This entry searches 9 crystals of space group R-3m for one with a band gap of 4.8 eV, within 0.2 eV. Candidates are calculated one by one with mBJ in VASP 6.6.1. The crystal structures come from an earlier relaxation with PBEsol.

The mean atomic mass is known for all candidates and is given here.

```
candidate,mean atomic mass (u)
CaMgO2,24.1
KScO2,29.0
Sn2SeS,87.1
Sc3InN4,38.2
ZnSiN2,30.4
SrCN2,31.9
YSc2In2N5,47.8
NaScO2,25.0
Mg2SeS,39.9
```

For crystals of space group R-3m, earlier results indicate that the band gap is mostly smaller where the mean atomic mass is higher. The search uses this to decide which candidate to try.

The search starts with ZnSiN2. The result is 3.7 eV. This is too low. The next candidate is CaMgO2, whose mean atomic mass is lower, at 24.1 u. It gives 6.0 eV. The last two results, joined by a straight line, point to a mean atomic mass of about 27.4 u. KScO2, at 29.0 u, is the closest left. It gives 5.2 eV. No match found. Going by the results so far and the search rule, the wanted crystal should have a mean atomic mass from 29.0 u to 30.4 u. No untried candidate has a mean atomic mass in this range. The closest result was 5.2 eV, for KScO2.